### Which of the crystals of space group R3 reaches a target effective hole mass

Among 15 crystals of space group R3, we look for one with an effective hole mass of 0.611 mₑ, within 0.100 mₑ, calculating each candidate separately with PBE in VASP 6.6.1. Earlier calculations give the band gap for every candidate, as shown in the table.

| candidate | band gap (eV) |
|---|---|
| Ga7Sb3AsP3 | 0.4 |
| MgHf2CdO6 | 3.5 |
| Mg2ZrHfS6 | 1.7 |
| Mg2ZrSnS6 | 0.9 |
| LaYScSbO6 | 3.0 |
| Li2TiMoO6 | 2.6 |
| Al2GeSnO6 | 1.1 |
| LiSn2SbO6 | 1.4 |
| ScGa2BiO6 | 2.7 |
| SrHfFe2O6 | 0.9 |
| Al4GaInN6 | 2.5 |
| NaLiTa2Se6 | 0.7 |
| MgZn3Cd2O6 | 0.7 |
| In6AsP5 | 0.3 |
| MgSi2GeO6 | 3.6 |

Earlier results indicate that, for crystals of space group R3, the effective hole mass is mostly larger where the band gap is larger. The choice of candidates follows this pattern.

The search begins with LiSn2SbO6. Its effective hole mass is 1.720 mₑ. Too high. A smaller band gap should help, so In6AsP5 (0.3 eV) comes next and yields 0.086 mₑ. This is too low, so a crystal with a larger band gap is tried next: Mg2ZrSnS6, whose band gap is 0.9 eV. It gives 1.129 mₑ. To bring the value down, the search moves to a smaller band gap. With 0.4 eV, Ga7Sb3AsP3 is chosen, and it gives 0.076 mₑ. Since the value is too low, we turn to NaLiTa2Se6, with a larger band gap of 0.7 eV. The result is 0.577 mₑ. The result is close enough to 0.611 mₑ, so this crystal is the one the search was looking for.